## Screening crystals of three elements for a target minimum direct gap

Which of 13 crystals of three elements has a minimum direct gap of 2.42 eV, within 0.30 eV? The minimum direct gap is calculated for one candidate at a time with r2SCAN+rVV10+SOC in the unnamed code.

For each candidate, the mean nearest-neighbour distance is already known from earlier calculations:

```
candidate          mean nearest-neighbour distance (Å)
Cd2TeSe (P3m1)                                  2.6886
Ga3InTe4 (P3m1)                                 2.6155
CaHfF6 (Fm-3m)                                  2.0288
WSeS (P-6m2)                                    2.4598
In2AuCl3 (P-3m1)                                2.9454
BaTiO3 (P4mm)                                   2.0877
LaIn2N3 (P-3m1)                                 2.4082
ScInS2 (P6_3/mmc)                               2.7180
Cd2TeSe (R3m)                                   2.6871
Sn3TeSe5 (R3)                                   2.7326
SrTiO3 (P4mm)                                   2.0948
CaTiO3 (P4mm)                                   1.9826
CaZrF6 (Fm-3m)                                  2.0410
```

Among crystals of three elements, a larger mean nearest-neighbour distance has mostly gone with a smaller minimum direct gap in earlier results, and the search uses this as a guide. Starting with ScInS2, the minimum direct gap comes out at 1.56 eV. To bring the value up, a crystal with a smaller mean nearest-neighbour distance is chosen: Cd2TeSe (R3m), at 2.6871 Å. It gives 0.37 eV. Contrary to the rule of thumb, Cd2TeSe (R3m) took the value further from the target. The mean nearest-neighbour distance is evidently not the only factor, and the search goes on. Since the value is too low, the search turns to a smaller mean nearest-neighbour distance, choosing LaIn2N3 (2.4082 Å). It gives 1.35 eV. Joining the last two results with a straight line points to a mean nearest-neighbour distance of roughly 2.1037 Å. Of those left, SrTiO3, at 2.0948 Å, is nearest. It gives 2.63 eV. This crystal is the one that was looked for, so the search ends after four runs.